The search asks which of 11 crystals of three elements has a minimum direct gap of 2.2 eV, within 0.1 eV. The minimum direct gap is calculated with r2SCAN+rVV10 in the unnamed code, one candidate at a time.

For each candidate, the volume per atom is already available from earlier calculations and is collected in the table that follows.

```
candidate                  volume per atom (Å³)
Mg3ZnO4 (Cmmm)                            9.332
WSeS (P3m1)                              19.352
YPO4 (I4_1/amd)                          11.861
Cd4HgTe5 (I-4)                           34.626
Be4S3O (P-43m)                           12.171
Sc2Ge2O5 (P-3m1)                         12.839
AlGa5As6 (R3)                            22.543
TiSnO3 (cubic perovskite)                11.914
MgZn4O5 (I-4m2)                          11.698
BaTiO3 (P4mm)                            12.794
MoTeS (R3m)                              21.449
```

Earlier results for crystals of three elements show that those with a larger volume per atom mostly have a smaller minimum direct gap, and this guided the choice of candidates.

A first calculation, for Mg3ZnO4, returns 4.3 eV.

Being above the target, this calls for a larger volume per atom. The next candidate is therefore WSeS, whose volume per atom of 19.352 Å³ leads to 0.9 eV.

A straight line through the last two results puts the target at a volume per atom of about 15.521 Å³. Of the candidates left, Sc2Ge2O5 comes closest, with 12.839 Å³, and gives 1.1 eV.

Since the value lies below the target, the search moves to a smaller volume per atom and takes MgZn4O5 (11.698 Å³), which yields 1.5 eV.

The search ended after four runs without a match. Taken together, the results so far and the rule that guided the search point to a crystal with a volume per atom between 9.332 Å³ and 11.698 Å³, but none of the untried candidates falls in that range. The closest result was that of MgZn4O5, at 1.5 eV.